For AlCu (R-3m), the thickness of a film with (10-10) faces is sought that yields a density of states near the Fermi level of 0.381 states/eV per atom, with a tolerance of 0.008 states/eV per atom. Answers are obtained from PBEsol calculations carried out with GPAW 26.7.0. Calculations could be carried out only at 4, 4.8, 5.6 and 6.4 Å.

An initial calculation at 6.4 Å yields 0.321 states/eV per atom.

A result that is too low at the outermost setting leaves only one direction open. The subsequent run therefore used 5.6 Å, for which the value was 0.386 states/eV per atom. The value thus meets the target of 0.381 states/eV per atom within the stated tolerance, and the search ends here after two runs.